For Ni2PdPtGe4 (Pm), the biaxial strain in the (001) plane is to be found at which the mean nearest-neighbour distance equals 2.4103 Å to within 0.0009 Å. The question is answered by calculations with r2SCAN, using VASP 6.6.1. No settings other than -2, -1, 0, +1 and +2 % were considered in the calculations.

The value obtained in the first run, at 0 %, is 2.4187 Å. The next run used -1 %, which gave 2.4144 Å. This setting was chosen on the side indicated by physics, since stretching a crystal usually moves its atoms apart and the preceding value was too high. A straight line through the last two runs reaches the target at about -2.0 %. The nearest available setting is -2 %, which gives 2.4100 Å. This value lies within the tolerance, so the search was concluded after three runs.